We determine the pressure at which Au4C3 (R-3m) has a volume per atom of 13.620 Å³. The tolerance is 0.030 Å³. Calculations use PBEsol as implemented in VASP. Calculations are available only at 0, 2.5, 5 and 7.5 GPa.

We start at 0 GPa. This gives 14.100 Å³. The result to date is too high. The next step follows from the fact that pressure lowers the volume per atom. Setting 5 GPa gives 13.630 Å³. This is within the tolerance, so no further run is needed.